The task is to pick, from 12 crystals that contain nickel, a crystal whose longitudinal speed of sound is 4.1 km/s, within 0.1 km/s. The longitudinal speed of sound is computed with MACE-MPA-0 in MACE, one candidate after another.

Earlier calculations give the mean nearest-neighbour distance for every candidate, listed below.

| candidate | mean nearest-neighbour distance (Å) |
|---|---|
| Al2CoNi (P2_1) | 2.404 |
| Fe3Ni4Pt (I4/mmm) | 2.555 |
| FeCoNi (I4mm) | 2.490 |
| FeNiPdPt (Pmmm) | 2.662 |
| Mg2NiO3 (Immm) | 2.122 |
| NiAgPt2 (P4/mmm) | 2.751 |
| FeNi2Pd (P4/mmm) | 2.604 |
| Ni4Te3Se (P-6m2) | 2.624 |
| Mn2In8NiCu (P422) | 2.782 |
| Ni5Pd (P-3m1) | 2.490 |
| Mn2Ni4PdPt (Pmmm) | 2.621 |
| CoNiPtRu (Pmmm) | 2.605 |

Earlier results for crystals that contain nickel suggest that a larger mean nearest-neighbour distance usually goes with a lower longitudinal speed of sound, and we use that to guide the choice. For the first calculation I took Mg2NiO3. The result is 8.1 km/s. The value is above the target. A crystal with a larger mean nearest-neighbour distance is needed, so I took FeNiPdPt (mean nearest-neighbour distance of 2.662 Å), and it gives 4.9 km/s. Too high, so the next choice is Mn2In8NiCu, whose mean nearest-neighbour distance is larger at 2.782 Å. The result is 3.4 km/s. Fitting a straight line to the last two results suggests a mean nearest-neighbour distance of about 2.726 Å. Among the remaining candidates, NiAgPt2 (2.751 Å) is nearest, and it gives 4.1 km/s. That is within tolerance, so this crystal is the answer to the search.